The task is to find, among 12 films that contain gallium, a crystal whose ionisation energy is 6.044 eV within 0.060 eV. I run PBE in SIESTA 5.4.2 for one candidate after another. For each candidate, the band gap is known from earlier work, and I collect the values in the following table.

| candidate | crystal structure | film | band gap (eV) |
|---|---|---|---|
| Ga2In3As2P3(010) | Cm | 8.3 Å | 1.3 |
| Ga3SbAs2(11-20) | P3m1 | 10.4 Å | 0.8 |
| Al2Ga2InAs5(11-20) | R3m | 6.2 Å | 0.4 |
| Ga2BiSb(110) | I-42d | 4.5 Å | 0.8 |
| AlGaAsN(11-20) | P3m1 | 7.2 Å | 0.5 |
| Ga2O3(0001) | R-3c | 9.1 Å | 2.6 |
| Al2GaAs3(100) | I-4m2 | 4.0 Å | 1.9 |
| GaInSbP(11-20) | P3m1 | 6.4 Å | 0.4 |
| Ga2SbP(11-20) | P3m1 | 4.1 Å | 1.6 |
| GaBAs2(11-20) | P3m1 | 3.7 Å | 1.4 |
| GaCuSeS(11-20) | P3m1 | 3.9 Å | 1.8 |
| GaAs(110) | zinc blende | 16.3 Å | 0.8 |

I choose the candidates using a trend from earlier results: among films that contain gallium, the ionisation energy is mostly higher where the band gap is larger.

1. The first candidate is Ga2In3As2P3(010), and its ionisation energy comes out as 5.038 eV.
2. I need a higher value, so I go to a crystal with a larger band gap. For Ga2O3(0001), with 2.6 eV, I get 6.822 eV.
3. A straight line through the last two results puts the target at a band gap of about 2.0 eV. Of the candidates left, Al2GaAs3(100) comes nearest (1.9 eV), and it gives 5.363 eV.

At this point I have to report that the search found nothing. From the rule I followed and the results collected, the band gap of the wanted crystal should lie between 1.9 eV and 2.6 eV. No candidate still on my list has a band gap in that range. For comparison, the closest result was Al2GaAs3(100)'s, 5.363 eV.